### Which of the silicon interstitials reaches the wanted defect formation energy

Using VASP with r2SCAN, the workflow calculates the defect formation energy of 14 silicon interstitials one by one until it finds a value of 3.8 eV, within 0.2 eV.

As a starting point, the workflow draws on earlier calculations of the maximum shift of a host atom, listed here for every candidate.

<table>
<tr><th>candidate</th><th>crystal structure</th><th>defect</th><th>max. shift of a host atom (Å)</th></tr>
<tr><td>Ti2PdIrSi4</td><td>Pm</td><td>Si interstitial, cell of 33 atoms</td><td>1.23</td></tr>
<tr><td>Si5C</td><td>P2/m</td><td>Si interstitial, cell of 25 atoms</td><td>1.46</td></tr>
<tr><td>LaRhSi3</td><td>I4mm</td><td>Si interstitial, cell of 26 atoms</td><td>1.05</td></tr>
<tr><td>MgSiN2</td><td>Pna2_1</td><td>Si interstitial, cell of 33 atoms</td><td>0.91</td></tr>
<tr><td>Si</td><td>P6_3/mmc</td><td>Si interstitial, cell of 37 atoms</td><td>0.07</td></tr>
<tr><td>Si3Ge4Sn</td><td>P-43m</td><td>Si interstitial, cell of 33 atoms</td><td>0.14</td></tr>
<tr><td>MoSiC2</td><td>R3m</td><td>Si interstitial, cell of 29 atoms</td><td>0.32</td></tr>
<tr><td>CoNi3Si8</td><td>Cmmm</td><td>Si interstitial, cell of 25 atoms</td><td>0.27</td></tr>
<tr><td>Sr3CaSi8</td><td>R32</td><td>Si interstitial, cell of 25 atoms</td><td>1.28</td></tr>
<tr><td>Hf2PtIrSi2</td><td>Pmc2_1</td><td>Si interstitial, cell of 25 atoms</td><td>0.41</td></tr>
<tr><td>Si15Ge</td><td>Amm2</td><td>Si interstitial, cell of 33 atoms</td><td>0.14</td></tr>
<tr><td>Si3Ge5</td><td>Pmm2</td><td>Si interstitial, cell of 33 atoms</td><td>0.07</td></tr>
<tr><td>MgSiAs2</td><td>I-42d</td><td>Si interstitial, cell of 33 atoms</td><td>0.71</td></tr>
<tr><td>Zr3HfSi4S4</td><td>I4mm</td><td>Si interstitial, cell of 25 atoms</td><td>0.24</td></tr>
</table>

Earlier results for silicon interstitials indicate that a larger maximum shift of a host atom mostly goes with a lower defect formation energy, and the workflow uses this to choose among the candidates.

The first calculation, for the Si interstitial in MoSiC2, yields 0.8 eV. Since the result lies below the target, a crystal with a smaller maximum shift of a host atom is taken next: the Si interstitial in Si, at 0.07 Å, which gives 3.9 eV. This crystal satisfies the target within the tolerance, which ends the search after two runs.